To find an ionisation energy of 5.659 eV, within 0.100 eV, among 15 films with (11-20) faces, we calculate the ionisation energy of single candidates in turn, with PBEsol in GPAW 26.7.0. We did not relax the structures with the same method: that step had already been done with LDA.

The band gap of each candidate is known from earlier calculations and is listed below.

```
candidate        crystal structure                    film  band gap (eV)
Na2YScF8(11-20)                  –  8 Å, Sc at the surface            6.5
Al2GaP3(11-20)                P3m1                   9.6 Å            0.9
Ga2SbP(11-20)                  R3m                   8.1 Å            0.9
CdPbTeSe(11-20)                R3m                   8.5 Å            0.9
NaYF4(11-20)                     –   8 Å, Y at the surface            6.2
BiSb(11-20)                    R3m                   6.6 Å            0.2
InCuPI(11-20)                  R3m                   6.2 Å            0.7
LiZnSb(11-20)               P6_3mc                   6.5 Å            0.3
CsICl2(11-20)                 R-3m                  15.0 Å            2.1
HfSiC2(11-20)                 P3m1                  10.0 Å            1.3
Al2AsP(11-20)                 P3m1                   5.9 Å            1.1
GaInN2(11-20)                 P3m1                   5.0 Å            0.6
LiGaO2(11-20)                 R-3m                   8.7 Å            2.8
Cd2TeSe(11-20)                P3m1                  11.0 Å            1.3
GaInSb2(11-20)                 R3m                   4.4 Å            1.1
```

To choose the next candidate, we use a trend seen in earlier results for films with (11-20) faces: where the band gap is larger, the ionisation energy is mostly higher as well.

1. Our first candidate, CdPbTeSe(11-20), has an ionisation energy of 4.690 eV.
2. The value lies below the target. Moving to a larger band gap, we calculate LiGaO2(11-20), whose band gap is 2.8 eV, and get 5.911 eV.
3. Joining the last two results by a straight line, we expect the target at a band gap near 2.4 eV. The closest remaining candidate is CsICl2(11-20) (2.1 eV), which gives 5.659 eV.

That is close enough to the target of 5.659 eV, so this crystal is our answer.